Reaching a chosen density in LaCuO2 (R-3m) by adjusting the biaxial strain in the (0001) plane

At which biaxial strain in the (0001) plane does LaCuO2 (R-3m) attain a density of 5.29 g/cm³, within 0.01 g/cm³? r2SCAN calculations in the unnamed plane-wave code address this. Within this study, simulations are restricted to -1.5, -0.75, 0, +0.75 and +1.5 %.

Starting from 0 %, the result is 5.38 g/cm³.

At this stage the result is too high. It is known that stretching a crystal usually lowers its density. The search therefore moves to +1.5 %, which yields 5.28 g/cm³.

This lies within the tolerance of the target, so the search ends after two runs.